Here there are 12 crystals of space group P-3m1, and the goal is the one whose maximum zone-centre phonon frequency without LO shift comes to 163 cm⁻¹, within 10 cm⁻¹. Each candidate is calculated separately with PBEsol, using GPAW 26.7.0. Earlier calculations provide the bulk modulus for all of the candidates, collected in this table:

<table>
<tr><th>candidate</th><th>bulk modulus (GPa)</th></tr>
<tr><td>Cu3Pt2</td><td>166.64</td></tr>
<tr><td>BaAg2S2</td><td>62.28</td></tr>
<tr><td>Cs2NaF3</td><td>28.09</td></tr>
<tr><td>Sn3SeS2</td><td>58.64</td></tr>
<tr><td>LuScAl2O6</td><td>200.14</td></tr>
<tr><td>CrPtSb2</td><td>101.88</td></tr>
<tr><td>K2AgBr3</td><td>24.20</td></tr>
<tr><td>Pb3SeS2</td><td>58.02</td></tr>
<tr><td>LaLuO3</td><td>139.19</td></tr>
<tr><td>KAgCl2</td><td>33.85</td></tr>
<tr><td>BaCa2F6</td><td>74.63</td></tr>
<tr><td>Sc2Se3</td><td>25.19</td></tr>
</table>

So, going by earlier results for crystals of space group P-3m1, a higher bulk modulus mostly means a higher maximum zone-centre phonon frequency without LO shift, and that is how the candidate is chosen.

First up is LuScAl2O6, which gives 805 cm⁻¹.

The value lies above the target. A crystal with a lower bulk modulus should help, so K2AgBr3 (24.20 GPa) is next, giving 163 cm⁻¹.

This is the one we wanted, and the search ends after two runs.